At which number of layers does the band gap of WS2 (P6_3/mmc) reach 1.885 eV, within 0.040 eV? LDA calculations in Quantum ESPRESSO are used to find out. The crystal structures had been relaxed with rev-vdW-DF2 before these calculations. Runs are restricted to 1, 2, 3 and 5 layers, with no intermediate settings possible.

Starting from 2 layers gives 1.379 eV.

The value is too low, but a single point gives no direction. At 3 layers the result is 1.165 eV.

The last step went the wrong way, so the next run is at 1 layer, on the other side. It gives 1.870 eV.

With the result this close to 1.885 eV, within the tolerance, no further runs are needed. The search took three runs.